# Picking one of the crystals that contain tin by its volume per atom

Goal: find, among 8 crystals that contain tin, one with a volume per atom of 26.5 Å³ (±0.7 Å³). Each candidate is calculated in turn with MACE-MPA-0 in MACE 0.3.16.

Candidates and their known mean atomic mass:

```
candidate	structure	mean atomic mass (u)
HfSnPb2O6	I4/m	80.76
NiAuSn2	P-6m2	123.27
In3Au2PdSn6	Cm	129.76
In2Sn	antifluorite	116.12
Ba3Sn2	P4_32_12	129.88
Mg2Cu4SiSn	P-6m2	56.20
GeSn2Te3	P-3m1	115.47
Sn5Te2Se3	R-3m	108.57
```

For crystals that contain tin, previous calculations show mean atomic mass and volume per atom mostly rising together: a higher mean atomic mass, a larger volume per atom. The choice follows from that.

1. I started with NiAuSn2. Its volume per atom comes out as 20.5 Å³.
2. As the value fell short of the target, Ba3Sn2, whose mean atomic mass is higher at 129.88 u, was calculated next and gave 39.9 Å³.
3. Joining the last two results by a straight line, the target falls at a mean atomic mass of about 125.31 u. Next is In3Au2PdSn6, at 129.76 u: 26.4 Å³.

This crystal fits, so the search stops.